### Selection of a crystal with a target band gap from crystals that contain rubidium

The target is a band gap of 1.067 eV, within 0.100 eV, among 14 crystals that contain rubidium. The band gap is obtained for one candidate at a time from PBE calculations in ABINIT 10.8.3. All values refer to crystal structures that had been relaxed with PBEsol in an earlier step.

The mean atomic mass of each candidate is already known and is listed below.

```
candidate          structure  mean atomic mass (u)
Rb2PbCl6               Fm-3m                 65.65
RbKPtI6                F-43m                120.12
RbK5Br6                 C2/m                 63.37
RbNbSe3                 Amm2                 83.06
Rb2NbCl6               Fm-3m                 52.95
Rb3As               P6_3/mmc                 82.83
Rb2SnCl6               Fm-3m                 55.82
RbAlO2                 Fd-3m                 36.11
CsRbPb2Cl6            P4/mmm                 84.55
RbHgH3      cubic perovskite                 57.82
RbCdF3      cubic perovskite                 50.97
Rb2TiCl6               Fm-3m                 47.94
Rb4TiPtF12             P-3m1                 45.16
RbH                rock salt                 43.24
```

In earlier results for crystals that contain rubidium, the mean atomic mass and the band gap mostly move in opposite directions: a higher mean atomic mass goes with a smaller band gap. This is used to select candidates.

A first calculation for Rb2SnCl6 yields 2.461 eV. As the value exceeds the target, the next candidate is chosen with a higher mean atomic mass. This is Rb3As (82.83 u), which yields 0.000 eV. A straight line through the last two results puts the target at a mean atomic mass of about 71.12 u. Of those left, Rb2PbCl6 comes nearest (65.65 u), and it gives 1.172 eV. After three runs, no crystal satisfying the criterion has been found. The results obtained and the rule that directed the search indicate a mean atomic mass in the range from 65.65 u to 82.83 u for the wanted crystal. No candidate that has not yet been tried lies in this range. The nearest value recorded is 1.172 eV, for Rb2PbCl6.